Target for this search: a density of 6.14 g/cm³ for YSc2In2N5 (Imm2), within 0.02 g/cm³, set by choosing the biaxial strain in the (001) plane. The runs are done with r2SCAN in VASP 6.6.1. Runs are possible only at the following settings: -2, -1, 0, +1 and +2 %.

The search begins at 0 %, which gives 6.29 g/cm³. So far the result is too high. It is known that stretching a crystal usually lowers its density. Following this, the search moves to +1 % and obtains 6.20 g/cm³. Following a linear estimate from the last two results, the target lies near +1.7 %, so the next run is at +2 %. It gives 6.11 g/cm³. At this point the search stops with no setting inside the tolerance. For the neighbours +1 % and +2 % the results enclose 6.14 g/cm³, and the nearer one is +2 %, with 6.11 g/cm³. Drawing a straight line between the two results gives about +1.7 % for the target.